The lattice parameter c of LiInH2F2 (R3m) is to be brought to 14.594 Å, within 0.070 Å, by adjusting the pressure. All runs use PET-OMAD-S in UPET. The runs were restricted to 0, 2, 4, 6 and 8 GPa, and no other settings can be evaluated.

The run at 0 GPa returns 15.171 Å. At this stage the result is too high. It is known that pressure usually shortens the lattice parameters. The search therefore moves to 2 GPa, where the value is 14.606 Å. With 14.606 Å at 2 GPa, the requirement is satisfied. In all, two runs were made.